### Selecting from crystals of space group Imm2 by transverse speed of sound

Task: find which of 14 crystals of space group Imm2 had a transverse speed of sound of 4.2 km/s, within 0.1 km/s. The transverse speed of sound was calculated with PET-OMAD-S in UPET, one candidate at a time.

Listed below is the mean atomic mass of each candidate, known in advance.

\begin{tabular}{lr}
\hline
candidate & mean atomic mass (u) \\
\hline
BeCd2SeS2 & 62.8 \\
AlIn2P3 & 58.3 \\
AlGaInAs3 & 72.7 \\
Si3Ge4Sn2C & 62.4 \\
In3Sb2P & 103.2 \\
Al3PN2 & 23.3 \\
Nb2AsP & 72.9 \\
AlIn2As3 & 80.2 \\
ZrHf3 & 156.7 \\
Ga2InP3 & 57.9 \\
AlIn2Sb3 & 103.7 \\
Hg5TeSe4 & 144.6 \\
In2B3P5 & 41.7 \\
Al2BAsP2 & 33.6 \\
\hline
\end{tabular}

Earlier results for crystals of space group Imm2 showed that those with a higher mean atomic mass mostly had a lower transverse speed of sound. This guided the choice of candidates.

Run 1 was on Si3Ge4Sn2C. The transverse speed of sound came to 2.3 km/s.

To bring the value up toward the target, a lower mean atomic mass was tried: Al3PN2, at 23.3 u, which gave 5.3 km/s.

The last two results, joined by a straight line, placed the target near a mean atomic mass of 37.6 u. The nearest candidate left, Al2BAsP2 at 33.6 u, was run next and gave 4.2 km/s.

That matched the target of 4.2 km/s within the tolerance, and the search among crystals stopped here.